Target effective electron mass for Al3Ga5Se8 (P3m1): search over biaxial strain in the (0001) plane

For Al3Ga5Se8 (P3m1), the biaxial strain in the (0001) plane giving an effective electron mass of 0.29 mₑ within 0.08 mₑ is located by calculations with PBEsol+D3(BJ) in VASP. Structural relaxation preceded these calculations and was carried out with r2SCAN+D3(BJ). Runs can be performed at -2, -1, 0 and +2 %, and at no other setting.

At 0 %, the first run yields 0.52 mₑ.

Being too high, and with the direction not yet known from one run, the result calls for a second run at -1 %. This gives 0.53 mₑ.

The last step went in the wrong direction, so the next run is at +2 %, on the other side. It gives 0.13 mₑ.

The target of 0.29 mₑ falls between the results for 0 % and +2 %, which are neighbouring settings. Both results miss it by more than the tolerance. The nearest is +2 %, which gives 0.13 mₑ. On a straight line between the two, the target corresponds to roughly +1.2 %.